At which strain along [010] under uniaxial stress does the transverse strain of MnFe2Pt (Pmm2) reach -0.58 %, within 0.10 %? We answered this with calculations using PBE in the unnamed plane-wave code. Calculations are available only at -3, -1.5, +1.5 and +3 %, so the answer is limited to these settings.

A first calculation at -1.5 % yields 0.66 %.

The value so far is too high, and since a crystal that is stretched in one direction usually shrinks across it, the next run moved to +3 %, which gave -1.06 %.

The last two runs, joined by a straight line, suggest roughly +1.7 %, and the nearest setting we could use, +1.5 %, yields -0.52 %.

That is close enough to the target, -0.58 %, and the search stops here after three runs.